# Finding the uniaxial strain along z that gives SiC (wurtzite) a wanted energy above the undeformed crystal

Question: at what uniaxial strain along z is the energy above the undeformed crystal of SiC (wurtzite) equal to 14 meV/atom, within 1 meV/atom? Method: LDA calculations with the unnamed code. The choice is limited to +0.6, +1.2, +1.8, +2.4 and +3 %, the only settings at which runs can be made.

Start with +1.8 %: the result is 6 meV/atom. So far the result is too low. We know that the energy rises as the crystal is deformed further, so we move to +3 % and get 15 meV/atom. This meets the target within the tolerance, and the search ends.